The aim of this search is to identify, among 9 crystals of space group Pbcm, one whose formation energy equals -2.920 eV/atom to within 0.100 eV/atom. Each candidate was calculated individually with VASP at the PBE+U level. Each candidate's volume per atom is already known from earlier calculations, and the values are tabulated as follows.

| candidate | volume per atom (Å³) |
|---|---|
| RbLaCrO4 | 14.85 |
| KNdVO4 | 14.18 |
| CsVO3 | 20.93 |
| RbTbVO4 | 14.47 |
| NaYMnO4 | 12.22 |
| RbVO3 | 18.64 |
| GdMnSb3 | 24.25 |
| SmEu2Ru2Ge2 | 23.05 |
| KVO3 | 16.97 |

Previous results for crystals of space group Pbcm show a general tendency for the formation energy to be higher when the volume per atom is larger, and candidates were chosen with this in mind.

We began with CsVO3, obtaining a formation energy of -2.429 eV/atom.

Since the result is too high, a candidate with a smaller volume per atom was selected, namely RbVO3 (18.64 Å³), which gives -2.415 eV/atom.

The calculation for RbVO3 runs counter to the rule of thumb, indicating that factors other than the volume per atom also play a role. Being above the target, this result points to a smaller volume per atom. KVO3, with 16.97 Å³, was therefore calculated next and gives -2.416 eV/atom.

As the result exceeds the target, we turned to RbTbVO4, whose volume per atom is smaller (14.47 Å³). The calculated value is -2.940 eV/atom.

This crystal meets the requirement, and no further candidates were examined.